The aim is to find the thickness of a film with (110) faces giving Hf5CN4 (I4/m) a work function of 2.671 eV, accurate to 0.006 eV. Each run is a PBE calculation in VASP. The set of possible runs is fixed: 5.1, 10.2, 15.3 and 20.4 Å.

A first calculation at 15.3 Å yields 2.595 eV.
This is below the target. With only one point, the direction is not yet clear, so we try 10.2 Å next, which gives 2.671 eV.
This is within tolerance. The answer is 10.2 Å, where the value is 2.671 eV, found after two runs.